At which biaxial strain in the (001) plane does the mean nearest-neighbour distance of WMoO6 (Amm2) reach 1.7871 Å, within 0.0010 Å? We answer this with PBEsol calculations in the unnamed code. We can only run the calculation at -1.6, -0.8, 0, +0.8 and +1.6 %. No other settings are available.

The first run, at -1.6 %, gives 1.7795 Å. The last run gives a value that is too low. The next setting follows from the fact that stretching a crystal usually moves its atoms apart. It is 0 %, and it gives 1.7890 Å. The runs at -1.6 % and 0 % bracket the target. The next run is at -0.8 %, in between. The result is 1.7842 Å. There is no setting between -0.8 % and 0 %. The target, 1.7871 Å, falls between their results, but neither is close enough. The best we can do is 0 %, which gives 1.7890 Å. If the value changed linearly between the two, it would reach the target at about -0.32 %.